We determine the strain along [001] under uniaxial stress at which the transverse strain of CsSnI3 (cubic perovskite) reaches -0.186 % within 0.020 %, using PBE calculations in CP2K 2026.2. Calculations are available only at the following settings: -1.6, -0.8, +0.8 and +1.6 %.

Starting at +0.8 %, the calculation returns -0.095 %. The result so far is too high. Given that a crystal that is stretched in one direction usually shrinks across it, +1.6 % is chosen next and yields -0.189 %.

This meets the target of -0.186 % within tolerance, and the search stops. Interpolation between runs gives exactly -0.186 % at about +1.574 %.